**Target mean nearest-neighbour distance for Al2SbP (P-4m2): search over strain along [110] under uniaxial stress**

The aim is to find the strain along [110] under uniaxial stress at which the mean nearest-neighbour distance of Al2SbP (P-4m2) reaches 2.4760 Å, within 0.0006 Å. This is determined by calculations with PBEsol in VASP. Calculations are available only at the following settings: -1.2, 0, +1.2 and +2.4 %.

At 0 %, the first run yields 2.4727 Å. It is known that stretching a crystal usually moves its atoms apart. As the value was too low, the search moved to +1.2 %, and the result was 2.4764 Å. The result agrees with the target of 2.4760 Å within the tolerance, so no further runs were made. Interpolation between the runs gives about +1.07 % as the setting for exactly 2.4760 Å.